The task is to determine the biaxial strain in the (001) plane that brings the mean nearest-neighbour distance of Sc3InN4 (Cmmm) to 2.199 Å ± 0.003 Å, by calculations with LDA in SIESTA. Results can be obtained at -2.4, -1.2, 0, +1.2 and +2.4 %, but not at intermediate settings.

A first calculation at 0 % yields 2.214 Å. The value so far is too high. Since stretching a crystal usually moves its atoms apart, the next setting is -2.4 %. It gives 2.180 Å. A linear estimate from the last two results puts the target near -1.1 %. The closest setting available, -1.2 %, gives 2.200 Å. The search ends here, after three runs. The result is within the tolerance.